# A wanted maximum zone-centre phonon frequency without LO shift among crystals that contain hafnium

Question: which of 9 crystals that contain hafnium reaches a maximum zone-centre phonon frequency without LO shift of 684 cm⁻¹, within 10 cm⁻¹? I answer it one calculation at a time, with PET-OMAD-S in UPET 0.3.1.

The bulk modulus of every candidate is already known from earlier calculations. I list them here.

```
candidate   structure  bulk modulus (GPa)
Hf2TaC3          Immm               257.2
HfTaWC3          P3m1               298.5
Zr2HfN3            Cm               230.5
Hf6NbC4N3         R3m               246.8
HfNbAlC         P-3m1               142.5
HfGaPd2       Heusler               158.4
Hf2TaNbSi4       Pmmm               154.3
HfTi2WSi4          Pm               165.1
HfTi2N3        I4/mmm               248.8
```

My choice follows earlier results for crystals that contain hafnium, in which the maximum zone-centre phonon frequency without LO shift is mostly higher where the bulk modulus is higher.

Hf2TaC3 comes first. It gives 646 cm⁻¹.

Too low a result was obtained, and the next candidate, HfTaWC3, was picked for its higher bulk modulus of 298.5 GPa. Its result is 689 cm⁻¹.

This crystal meets the target. Done after two runs.